### Finding the share of S replaced by Se at which CdS (zinc blende) attains a chosen mean nearest-neighbour distance

This section concerns the share of S replaced by Se needed for the mean nearest-neighbour distance of CdS (zinc blende) to reach 2.5739 Å, within a tolerance of 0.0060 Å. I ran PBE calculations in Quantum ESPRESSO at successive settings. Calculations can be carried out only at the following settings: 0, 25, 50, 75 and 100 %.

The first run, at 75 %, gave 2.6250 Å. With the result above the target and no direction yet known, I tried 100 % next, which gave 2.6860 Å. From a linear estimate through the last two points, the target should lie at roughly 54 %. I chose 50 % as the nearest available setting, which gave 2.6073 Å. A straight line through the last two runs reaches the target at about 29 %. The nearest available setting is 25 %, which gave 2.5892 Å. The last two runs, joined by a straight line, point to about 4 %. At 0 %, the closest available setting, I obtained 2.5707 Å. With this value inside the tolerance, I stopped the search after five runs in total.